## Crystals of three elements screened for a given effective hole mass

The task was to find which of 12 crystals of three elements had an effective hole mass of 1.158 mₑ, within 0.040 mₑ. The effective hole mass was calculated with PBE+D3(BJ) in VASP for one candidate at a time.

Before the search began, we collected the band gap of each candidate from earlier calculations, as shown in the table.

| candidate | structure | band gap (eV) |
|---|---|---|
| AlIn3Se4 | P3m1 | 0.7 |
| WMo3Se8 | Imm2 | 0.8 |
| CsMgBr3 | P6_3/mmc | 4.2 |
| SnPN3 | Amm2 | 1.4 |
| Be2PI | P3m1 | 1.5 |
| GaIn3S4 | Cm | 0.8 |
| AsPS3 | P2_1/c | 1.6 |
| Mo2SeS3 | C2/m | 0.7 |
| AlAgCl4 | C2/m | 2.9 |
| Sc2I3Br3 | R3 | 2.0 |
| Sn3SeS5 | R3 | 1.0 |
| BiSbTe3 | Pmc2_1 | 0.4 |

The choice of the next candidate followed earlier results for crystals of three elements, in which a larger band gap was mostly accompanied by a larger effective hole mass.

We started with Sn3SeS5, which gave 0.754 mₑ. Because the last result was too low, AsPS3, with a larger band gap of 1.6 eV, was calculated next and gave 1.142 mₑ. This was the crystal we had been looking for, and the search ended there.